## Share of W replaced by Mo needed to reach a target lattice parameter a in WO3 (ReO3 type)

For WO3 (ReO3 type), the question is which share of W replaced by Mo gives a lattice parameter a of 3.8615 Å, within 0.0006 Å. Calculations with MACE-MPA-0, run in MACE, are used to answer it. For this question, results exist at 0, 33.3, 66.7 and 100 % only.

A first calculation at 66.7 % yields 3.8535 Å.

The value is below the target. One run alone does not show the direction, so we try 100 % next and obtain 3.8493 Å.

Drawing a straight line through the last two points gives about 3 % for the target. The nearest setting we can use is 0 %. It gives 3.8613 Å.

The value is within the tolerance, which completes the search after three runs.